# Selecting from crystals that contain carbon a crystal of given band gap

Which of 9 crystals that contain carbon attains a band gap of 0.716 eV, within a tolerance of 0.060 eV? Candidates are calculated in turn, at the PBE+D3(BJ) level in GPAW. For each candidate the volume per atom has been computed before, and the results are set out here.

```
candidate     structure  volume per atom (Å³)
Mg2C       antifluorite                  13.0
Si4GeC5             I-4                  10.7
BaGeCO             P3m1                  17.8
Li2Be2CS           P4mm                   9.9
NbBiC2              R3m                  18.2
GePbCO             P3m1                  16.1
ZnSiCS              R3m                  15.4
GeSiC2            P-6m2                  14.9
GeC3               Pmm2                  11.7
```

Earlier results for crystals that contain carbon show that those with a larger volume per atom mostly have a smaller band gap, and this guides the choice of candidate.

Starting with GePbCO, one obtains a band gap of 0.000 eV.

As the result falls short of the target, the next candidate should have a smaller volume per atom. GeC3, with 11.7 Å³, yields 0.686 eV.

This is the crystal that was looked for, and no further candidates need be examined.